Which pressure gives LaS (rock salt) a Poisson's ratio of 0.322, within 0.001? This is determined with PBEsol in Quantum ESPRESSO 7.5. Runs are possible only at the following settings: 0, 2, 4 and 6 GPa.

First run at 0 GPa: 0.295. Because the first run, at the end of the range, already came out too low, the search moves to the remaining side and continues with 4 GPa: 0.314. By a straight line through the last two runs, the target lies near 5.7 GPa. At 6 GPa, the nearest available setting, the result is 0.322. This is within the tolerance. The search is complete after three runs.